I look for the share of Nb replaced by V that gives TaNbN2 (P-6) a Poisson's ratio of 0.2585, within 0.0010. Method: PET-OMat-S, run in UPET. Only 0, 33.3, 66.7 and 100 % can be computed, so I stay with those.

Starting point 66.7 %. Result: 0.2788. Too high, direction unknown. I try 33.3 % and get 0.2718. Still short of the target. I move further, to 0 %: 0.2587. This is close enough to 0.2585. The search ends after three runs.